**Biaxial strain in the (10-10) plane as a route to a target density in GaP (wurtzite)**

Task: find the biaxial strain in the (10-10) plane that gives GaP (wurtzite) a density of 3.991 g/cm³, within 0.005 g/cm³. The answer comes from CHGNet 0.3.0 calculations done in the chgnet package. Only -2, -1, 0, +1 and +2 % are possible as settings for the runs.

Starting at 0 %, the calculation gives 4.016 g/cm³. So far the result is too high. It is known that stretching a crystal usually lowers its density. This points to +1 % as the next setting, which gives 3.992 g/cm³. This is within the tolerance. The search is complete.